The aim is to find the biaxial strain in the (001) plane at which the volume per atom of ZrTiO4 (I-4m2) comes to 12.70 Å³, within 0.02 Å³, using PBEsol calculations in Quantum ESPRESSO. Calculations can be carried out only at the following settings: -3, -2, -1 and 0 %.

The search starts at 0 %, which gives 12.75 Å³. So far the result is too high, and stretching a crystal usually gives it more volume. This points to -1 % as the next setting, which yields 12.67 Å³. None of the available settings gives a result within the tolerance. The target of 12.70 Å³ falls between the results of the neighbouring settings -1 % and 0 %. -1 % is the closer of the two, with 12.67 Å³, and a straight line between both results meets the target at about -0.6 %.